**A survey of crystals of space group Pnnm for a prescribed band gap**

The aim here is to identify, among 8 crystals of space group Pnnm, a crystal whose band gap equals 0.44 eV within 0.10 eV. Candidates are calculated one after another with PBEsol in Quantum ESPRESSO. Relaxation of the crystal structures was carried out in advance with PBE.

The table below gives the mean atomic mass of every candidate, which is known in advance.

```
candidate,mean atomic mass (u)
CoNiAs2,67
NiSb2,101
Al2O3,20
CaCl2,37
FeP2,39
FeSb2,100
FeAs2,69
RuSb2,115
```

The choice is guided by a trend in earlier results for crystals of space group Pnnm: those with a higher mean atomic mass mostly show a smaller band gap. For FeSb2, the first candidate, the calculation yields 0.00 eV. Being too low, this value points to a crystal with a lower mean atomic mass. FeAs2, with 69 u, is calculated next and gives 0.26 eV. A linear estimate from the last two results suggests a mean atomic mass of roughly 48 u. Among the candidates left, FeP2 (39 u) is nearest, and its calculation yields 0.39 eV. FeP2 meets the target with 0.39 eV.